We want the biaxial strain in the (10-10) plane at which AlInO3 (R32) has an in-plane stress of -7.0 GPa, give or take 0.6 GPa. The runs below use PBEsol in Quantum ESPRESSO 7.5. The settings available are -2, -1, +1 and +2 %. No other values can be run.

I started at +1 %, which gives 3.1 GPa. The value so far is too high. Since more stretching needs more tensile stress, the next setting to try is -2 %, and that gives -6.8 GPa. That meets the target within the tolerance, and the search ends here.